The aim of this part is to find the biaxial strain in the (0001) plane at which the minimum direct gap of WMoSe2S2 (P3m1) reaches 0.966 eV, to within 0.020 eV, using LDA calculations in GPAW 26.7.0. These calculations start from crystal structures which had been relaxed with PBE+D3(BJ) beforehand. Only the settings -2, -1, 0 and +1 % were available for the runs.

The search begins at 0 %, where the result is 1.058 eV. Since the value is too high and a single run cannot tell which direction to move in, a second run at -2 % was needed, and it gives 1.287 eV.

According to a straight line through the last two points, the target lies at about +0.8 %. The nearest setting that can be used is +1 %, which gives 0.955 eV. As this falls within the allowed deviation from 0.966 eV, the search stopped here, having taken three runs in total.